### Finding a crystal with a target formation energy among crystals that contain scandium

The task is to find a formation energy of -2.589 eV/atom, within 0.080 eV/atom, among 11 crystals that contain scandium. Candidates are calculated one at a time using PW91 in SIESTA.

Below is the volume per atom of each candidate, as obtained in earlier calculations.

```
candidate          volume per atom (Å³)
ScInO3 (R3c)                      12.67
ScAlBi2O6 (R3)                    12.71
ScBiO3 (R3c)                      14.06
MgSc4ZnO8 (F-43m)                 12.22
Sc2PCl3 (P4/mmm)                  22.93
Sc5Al2N7 (I-4m2)                  13.45
ScGaP2 (P3m1)                     23.68
ScAlIn2O6 (R3)                    11.66
ScZnTlO4 (R3m)                    13.64
Sc2V (P-6m2)                      20.15
ScAlGa2O6 (R3)                    10.26
```

Earlier results for crystals that contain scandium show that those with a larger volume per atom mostly have a higher formation energy. This guides the choice of candidates. Starting with ScAlBi2O6, we obtain -2.277 eV/atom. To bring the value down, the next candidate has a smaller volume per atom. This is ScAlIn2O6 at 11.66 Å³, giving -2.439 eV/atom. From the last two results, a linear estimate points to a volume per atom of roughly 10.69 Å³. Among those left, ScAlGa2O6 is closest with 10.26 Å³. It returns -2.601 eV/atom. This is within the tolerance, so this crystal is the one sought.